# Setting the share of In replaced by Al so that InN (zinc blende) has the required band gap

Which share of In replaced by Al gives InN (zinc blende) a band gap of 1.128 eV, within 0.200 eV? Runs with LDA in FLEUR settle this. Before these calculations, the structures were relaxed with PBE. The runs are restricted to 0, 25, 50, 75 and 100 %, and no other settings are available.

At 25 % the result is 0.406 eV. Since the result falls short of the target and one run gives no direction, we next try 75 % and obtain 2.386 eV.

A straight line through the last two runs reaches the target at about 43 %. The nearest available setting is 50 %, which gives 1.026 eV. That lies within the tolerance, and the search is complete after three runs.